Search over strain along [010] under uniaxial stress for a chosen transverse strain of B2PN (Cm)

Search over strain along [010] under uniaxial stress for B2PN (Cm): the transverse strain should come to -0.219 % within 0.020 %. Calculations: PBE+D3(BJ), Quantum ESPRESSO 7.5. Runs are limited to -1.5, -0.75, +0.75 and +1.5 %.

Starting at +0.75 %, the result is -0.112 %. So far the result is too high. Because a crystal that is stretched in one direction usually shrinks across it, the search moves to +1.5 %. The result there is -0.219 %. This meets the target within the tolerance, and no further runs are needed.